# Search for a target effective hole mass among crystals of four elements

The effective hole mass of 15 crystals of four elements is calculated one candidate at a time, with HSE06 in the unnamed code, until one comes within 0.03 mₑ of 0.61 mₑ. The minimum direct gap of each candidate, known from earlier calculations, is listed in the following table.

```
candidate    structure  minimum direct gap (eV)
YGaCO           P6_3mc                    3.523
MgBeSi2As4         I-4                    1.783
HfZnCu2Se4         I-4                    2.482
Zn2AlAuTe4       I-42m                    1.636
Sc3AgAs2Se2      P-4m2                    2.295
Ca2ScBiO6          R-3                    4.275
In2Cu2Te3S          C2                    1.017
LaLuAl2O6       P4/mmm                    4.931
Al2Cu2Te3S          C2                    2.098
YInCO           P6_3mc                    1.986
GaInHgTe4          I-4                    1.403
GaB2SbAs2         P3m1                    1.002
La2TaN3O          Immm                    1.263
YAlCO           P6_3mc                    3.131
Zn2AlAgTe4       I-42m                    1.979
```

Previous results for crystals of four elements show minimum direct gap and effective hole mass rising together in most cases, those with a larger minimum direct gap having a larger effective hole mass. This was used to direct the search. The search begins with MgBeSi2As4, which gives 0.26 mₑ. The value falls short of the target. The next candidate therefore has a larger minimum direct gap: YAlCO, at 3.131 eV, which gives 0.60 mₑ. Its value lies within the tolerance, and it is thus the crystal sought.